The search asks which of 16 crystals of space group R-3 that contain oxygen has a density of 5.74 g/cm³, within 0.10 g/cm³. The density is calculated with PBE in VASP, one candidate at a time.

The following table lists the candidates together with their mean atomic masses, which were available beforehand.

| candidate | mean atomic mass (u) |
|---|---|
| La2MnFeO6 | 48.46 |
| KNbO3 | 36.00 |
| ZnIn2SnO6 | 50.97 |
| NbSbH2O6 | 31.27 |
| LiSbO3 | 35.34 |
| La2CuSnO6 | 55.61 |
| MoPbH2O6 | 40.12 |
| Al6WO12 | 28.30 |
| NaSbO3 | 38.55 |
| Na2LiOs2O6 | 48.12 |
| HfZnIn2O6 | 56.95 |
| Lu4Ti3O12 | 54.50 |
| HfCoO3 | 57.08 |
| MgRuO3 | 34.67 |
| La2MgTiO6 | 44.60 |
| CdCoC2O6 | 29.14 |

Earlier results for crystals of space group R-3 that contain oxygen show that those with a higher mean atomic mass mostly have a higher density, and this guided the choice of candidates.

1. The search begins with La2CuSnO6, and the calculation gives 6.93 g/cm³.
2. The result is too high. A crystal with a lower mean atomic mass is chosen next, namely La2MgTiO6, with 44.60 u, and the calculation gives 5.97 g/cm³.
3. From a straight line through the previous two points, the target should correspond to a mean atomic mass of about 41.96 u. The candidate nearest to this is MoPbH2O6, with 40.12 u, which gives 6.85 g/cm³.
4. Contrary to the rule of thumb, MoPbH2O6 took the value further from the target. The mean atomic mass evidently does not decide the outcome by itself, and the search goes on. Since the value lies above the target, the search moves to a lower mean atomic mass and takes NbSbH2O6 (31.27 u), which yields 5.69 g/cm³.

This crystal is the one that was looked for, and the search stopped here.